### Formation energy screening of crystals that contain lead against a target value

Which of 9 crystals that contain lead has a formation energy of -0.326 eV/atom, within 0.060 eV/atom? To answer this, candidates are calculated one after another using PBE in GPAW 26.7.0. Earlier calculations give the following values of volume per atom for the candidates.

```json
[
  {"candidate": "MgSnPb4S6", "structure": "P2/m", "volume per atom (Å³)": 25.150},
  {"candidate": "GePbSe2", "structure": "P4/mmm", "volume per atom (Å³)": 26.622},
  {"candidate": "Nb4ZnPbC2", "structure": "P-6m2", "volume per atom (Å³)": 15.631},
  {"candidate": "CsPbF3", "structure": "I4/mcm", "volume per atom (Å³)": 23.146},
  {"candidate": "GePbO4", "structure": "Cmmm", "volume per atom (Å³)": 12.092},
  {"candidate": "Ge5Pb", "structure": "C2/m", "volume per atom (Å³)": 26.683},
  {"candidate": "NiAuPb4", "structure": "I422", "volume per atom (Å³)": 24.656},
  {"candidate": "Ge7Pb", "structure": "I-42m", "volume per atom (Å³)": 26.010},
  {"candidate": "Ge3PbO8", "structure": "Immm", "volume per atom (Å³)": 10.953}
]
```

The choice is guided by earlier results for crystals that contain lead, in which a larger volume per atom usually accompanies a higher formation energy.

Starting with Ge3PbO8 gives a formation energy of -1.324 eV/atom. The value falls short of the target, so the next candidate should have a larger volume per atom. Nb4ZnPbC2, at 15.631 Å³, gives -0.373 eV/atom. This meets the target of -0.326 eV/atom to within tolerance, and the search among the crystals ends.